The strain along [100] under uniaxial stress is sought at which the minimum direct gap of SiGeO4 (Cmmm) reaches 4.661 eV, within 0.010 eV. This is answered by calculations with mBJ in VASP 6.6.1. Relaxation of the structures was done beforehand, with PBEsol. No settings other than -2, -1, 0, +1 and +2 % can be used for the runs.

First, 0 % is tried. It gives 4.771 eV.

This is too high. From one run, the direction is not known. So a second run is made at −2 %. It gives 4.888 eV.

The target is placed at about +1.9 % by a straight line through the last two runs. The run at +2 %, the nearest setting, gives 4.667 eV.

This is within the tolerance, and the search ends.